Screening of crystals that contain hafnium for a target refractive index

The question addressed is which of 10 crystals that contain hafnium has a refractive index of 1.92, within 0.03. The refractive index is calculated one candidate at a time with r2SCAN in the unnamed code. The following table lists the band gap of the candidates, taken from earlier calculations.

\begin{tabular}{lrr}
\hline
candidate & structure & band gap (eV) \\
\hline
SrHfO3 & R-3c & 4.72 \\
HfZnGa2N4 & I-42m & 2.60 \\
SrHfO3 & R-3 & 5.21 \\
HfSiO4 & P2 & 5.28 \\
HfZnF6 & R-3 & 6.89 \\
HfTi3O8 & Amm2 & 3.29 \\
HfGe5N8 & I-4 & 1.93 \\
Hf3SnO8 & P-43m & 4.71 \\
HfTiPb2O6 & I4mm & 2.64 \\
ZrHfSi2O8 & Cm & 4.69 \\
\hline
\end{tabular}

Among crystals that contain hafnium, a larger band gap has mostly been found together with a lower refractive index in earlier results. The choice of the next candidate is guided by this.

A first calculation was made for HfTiPb2O6, giving 2.46. Since the result was too high, SrHfO3 (R-3) was chosen next for its larger band gap of 5.21 eV. A value of 1.90 was obtained. The result matches the target, 1.92, and this crystal is accepted. The search is completed after two runs.